Finding a target elastic constant C44 among crystals of space group R3m

This part of the data set asks which of 11 crystals of space group R3m has an elastic constant C44 of 54 GPa, within 1 GPa. The elastic constant C44 is calculated for one candidate at a time with EAM in LAMMPS 22 Jul 2025. The following table collects the mean nearest-neighbour distance of the candidates, as found in earlier calculations.

| candidate | mean nearest-neighbour distance (Å) |
|---|---|
| Co2Cu2Pt | 2.537 |
| CoNi3Cu4 | 2.510 |
| Al3CoNi | 2.490 |
| Fe2Co2Pd | 2.532 |
| CoCu2Ag2 | 2.643 |
| CoCuAg2 | 2.621 |
| Fe2Co3Pt3 | 2.565 |
| Fe2Co2Ni | 2.511 |
| Fe2Co2Pt | 2.524 |
| Ta2Co9W | 2.559 |
| Co2CuAg | 2.538 |

Within crystals of space group R3m, previous results show an opposite trend between the two properties: as the mean nearest-neighbour distance increases, the elastic constant C44 mostly decreases. The next candidate is chosen with this in mind. CoCuAg2 is calculated first, with a result of 36 GPa. The last result is too low, so a crystal with a smaller mean nearest-neighbour distance is next: Fe2Co2Pt, whose mean nearest-neighbour distance is 2.524 Å. It gives 42 GPa. To bring the result up, the search picks a crystal with a smaller mean nearest-neighbour distance: Al3CoNi (2.490 Å). It gives 54 GPa. With this result the search is complete. It took three runs in total.